The minimum direct gap should be 1.18 eV, within 0.20 eV. Candidates: 11 crystals that contain lithium, calculated in turn with HSE06 in VASP. All geometries come from a prior relaxation with PBE. Each candidate's mean atomic mass is known in advance, as follows:

```
candidate           mean atomic mass (u)
LiH2ClO (Cmcm)                        12
Li6ZnO4 (P4_2/nmc)                    16
Li2TiWO6 (R3)                         34
Li2NbCo3O8 (R-3m)                     29
Li2TaNbO6 (R3)                        38
Li2PdH4 (I4/mmm)                      18
Li3AgO3 (P4_2/mnm)                    25
KLiPbN2 (P-4m2)                       56
Li2NbSbO6 (Amm2)                      32
NaLiSe2 (P6_3/mmc)                    47
LiP5 (Pna2_1)                         27
```

In earlier results for crystals that contain lithium, mean atomic mass and minimum direct gap mostly move in opposite directions: a higher mean atomic mass goes with a smaller minimum direct gap. The next candidate is chosen on that basis.

1. Run 1, Li2TaNbO6: 4.98 eV.
2. Above target. Next is KLiPbN2, with a higher mean atomic mass of 56 u: 0.95 eV.
3. Too low. NaLiSe2, whose mean atomic mass is 47 u, is lower in mean atomic mass and gives 1.13 eV.

Result for NaLiSe2: 1.13 eV, which meets the target.